## Finding the pressure at which Te6H2C7 (P-1) reaches a set volume per atom

Aim of these runs: find the pressure at which the volume per atom of Te6H2C7 (P-1) comes to 18.27 Å³ within 0.20 Å³. Method: r2SCAN+D3(BJ), program: the unnamed code. The settings available to me are 0, 1.5, 3 and 4.5 GPa, and no others.

Run 1, at 0 GPa, gives 20.87 Å³. The last result is too high, and pressure lowers the volume per atom. I therefore chose 1.5 GPa as the next setting. Result: 19.18 Å³. A straight line through the last two runs reaches the target at about 2.3 GPa. The nearest available setting is 3 GPa, which gives 18.14 Å³. This is close enough to 18.27 Å³, and the search ends.